# Step by step: reaching a chosen change in volume per atom in Al3Pt2 (P-3m1) by changing the pressure

At which pressure does the change in volume per atom of Al3Pt2 (P-3m1) reach -6.4 %, within 0.3 %? We answer this with calculations using PBE in VASP 6.6.1. Runs are available at 4, 8, 12 and 16 GPa and at no other settings.

The first run, at 4 GPa, gives -2.4 %.

The value from the first run, made at the end of the range, is too high. The remaining settings all lie on one side, so 8 GPa comes next. It yields -4.6 %.

A linear estimate from the last two runs points to about 11.3 GPa. The nearest setting available is 12 GPa, and there the result is -6.5 %.

This is within the tolerance of the target, so the search ends here after three runs.